The study seeks the share of P replaced by As at which Y3ZnTlP4 (P-43m) has a formation energy of -0.790 eV/atom, within 0.002 eV/atom. We run PBE in VASP to find it. Runs are available at 0, 25, 50, 75 and 100 % and at no other setting.

Our first run uses 0 % and returns -0.817 eV/atom.

Because the first run sits at an extreme setting and falls short of the target, every remaining candidate lies on one side of it. The next run uses 25 % and yields -0.806 eV/atom.

A straight line through the two latest points meets the target near 61 %. At 50 %, the closest available setting, we obtain -0.795 eV/atom.

The step helps but not enough. A run further on, at 75 %, returns -0.783 eV/atom.

No available setting meets the tolerance. The neighbouring settings 50 % and 75 % bracket the target of -0.790 eV/atom, yet both miss it. Of the two, 50 % comes closest at -0.795 eV/atom. Linear interpolation places the target at about 60 %.